The task is to find, among 11 crystals of space group I-4m2, one with a formation energy of -2.95 eV/atom (within 0.10 eV/atom). Candidates are calculated one by one using PBE in CP2K 2026.2. Earlier calculations give the mean nearest-neighbour distance for each candidate:

| candidate | mean nearest-neighbour distance (Å) |
|---|---|
| NbAl2Co | 2.712 |
| GaInGeS4 | 2.493 |
| Al2InBi3 | 2.824 |
| RbCd2AsS | 2.708 |
| InGeSbS4 | 2.671 |
| ZrHfGe2O8 | 1.831 |
| RbCd2AsTe | 2.902 |
| LaYP2O8 | 1.707 |
| RbCd2AsSe | 2.799 |
| AlCuPt2 | 2.683 |
| GePb | 2.993 |

Earlier results for crystals of space group I-4m2 show that those with a larger mean nearest-neighbour distance mostly have a higher formation energy. We use this to choose the next candidate. Candidate one is RbCd2AsS, which gives -0.49 eV/atom. That is too high, so next is a crystal with a smaller mean nearest-neighbour distance. This is LaYP2O8, at 1.707 Å, and it gives -2.91 eV/atom. This crystal meets the target, and we stop.